This search covers 13 crystals that contain oxygen. The target mean nearest-neighbour distance is 1.7112 Å, within 0.0200 Å. Candidates are calculated one after the other with PET-OMat-S in UPET 0.3.1. Known mean atomic mass of the candidates:

| candidate | structure | mean atomic mass (u) |
|---|---|---|
| ScTiO3 | cubic perovskite | 28.2 |
| NbAlPb2O6 | P4/mmm | 63.0 |
| Ce3TaCl3O6 | P6_3/m | 61.8 |
| Li4ZrTiSi2O10 | P4mm | 21.3 |
| Sr2PtS2O2 | Imm2 | 66.6 |
| Sc2Si2O7 | C2/m | 23.5 |
| CaCoO3 | cubic perovskite | 29.4 |
| VAl2SbO8 | P3m1 | 29.6 |
| CuCrO2 | R-3m | 36.9 |
| Hf2TiVO8 | Pmm2 | 48.6 |
| MgCuO2 | P-6m2 | 30.0 |
| K2O | antifluorite | 31.4 |
| Zn2Ni3O5 | R-3m | 38.7 |

For crystals that contain oxygen, earlier results link mean atomic mass and mean nearest-neighbour distance. A higher mean atomic mass mostly comes with a larger mean nearest-neighbour distance. The choice below follows this. Run 1 is for Hf2TiVO8. It gives 1.9812 Å. The result is too high. Next is a crystal with a lower mean atomic mass: K2O, with 31.4 u. It gives 2.8073 Å. K2O moved the value away from the target, against the rule of thumb. The mean atomic mass alone does not decide the result. The search continues. To bring the value down, we take Sc2Si2O7, a crystal with a lower mean atomic mass of 23.5 u. The result is 1.7241 Å. The result is within the tolerance. This crystal is the answer. The search took three runs.